Finding the share of Se replaced by S that gives AlAgSe2 (I-42d) its target volume per atom

At which share of Se replaced by S does the volume per atom of AlAgSe2 (I-42d) hit 23.08 Å³, within 0.20 Å³? We find out by running PBEsol calculations in GPAW. The choice is restricted to the settings we can actually run, which are 0, 25, 50, 75 and 100 %.

The first run, at 50 %, gives 22.31 Å³. This falls short of the target, but from one run the direction is unclear. A run at 75 % gives 21.51 Å³. From the last two runs, a linear estimate lands at about 26 %. The closest setting we can use is 25 %. Result: 23.08 Å³. That is inside the tolerance, so the search stops here after three runs.